Which of 11 crystals of three elements has a minimum direct gap of 2.928 eV, within 0.080 eV? Candidates are calculated one at a time, using optB86b-vdW+U in VASP 6.6.1. The structures were relaxed beforehand with PBEsol.

For every candidate, the mean atomic mass is already known:

| candidate | structure | mean atomic mass (u) |
|---|---|---|
| TaVO5 | P4/nmm | 44.56 |
| MnAl2O4 | spinel | 24.70 |
| HfSn2O6 | P-3m1 | 56.88 |
| BaZrO3 | cubic perovskite | 55.31 |
| BaTiO3 | Amm2 | 46.64 |
| TaNbO5 | P2_1/m | 50.55 |
| BaSnO3 | cubic perovskite | 60.81 |
| Cd5SeS4 | I-4m2 | 76.93 |
| TaSbO5 | Cmcm | 54.67 |
| HfTi2O6 | P-3m1 | 41.14 |
| TiSe2O6 | P2_1/c | 33.53 |

Earlier results cover crystals of three elements. In these, the minimum direct gap is mostly smaller where the mean atomic mass is higher. The search uses this as a guide. The opening candidate, HfSn2O6, yields 2.305 eV. The value lies below the target. A candidate with a lower mean atomic mass is needed. BaTiO3, at 46.64 u, gives 2.982 eV. This is the crystal sought. The search ends.